Finding the pressure that gives BaLiLaTeO6 (F-43m) a target band gap

Target: a band gap of 3.48 eV for BaLiLaTeO6 (F-43m), within 0.03 eV. The setting varied is pressure, and each run is carried out with PBEsol in the unnamed plane-wave code. Runs are possible at 0, 4, 8 and 16 GPa and at no other setting.

The first run, at 0 GPa, gives 3.31 eV.

With the first run at the limit of the range giving too low a value, the remaining settings all lie on one side of it. Of these, 4 GPa is taken next. The result is 3.48 eV.

The result is close enough to 3.48 eV, and the search stops here after two runs.